Finding the uniaxial strain along z that gives BeSe (zinc blende) a chosen pressure

The pressure of BeSe (zinc blende) should come to -1.30 GPa, within 0.07 GPa. The question is which uniaxial strain along z achieves this. Runs with PBE in the unnamed code are used to find out. Only -3, -2, -1.5, -1, +0.5, +1, +1.5, +2, +2.5 and +3 % can be used. Other settings are not available for runs.

A first calculation at -1.5 % gives 1.18 GPa. The value so far is too high. It is known that stretching a crystal lowers the pressure in it. The next setting is therefore +1 %. It gives -0.73 GPa.

The last step went the right way. It did not go far enough. The next run is at +1.5 %. It gives -1.08 GPa. A linear estimate from the last two runs points to about +1.81 %. The closest setting that can be used is +2 %. The result there is -1.43 GPa. Settings +1.5 % and +2 % are adjacent. One result lies above -1.30 GPa and the other below. Neither falls within the tolerance. The search stops here. The nearest result is -1.43 GPa, from +2 %. A straight-line estimate for the target is about +1.81 %.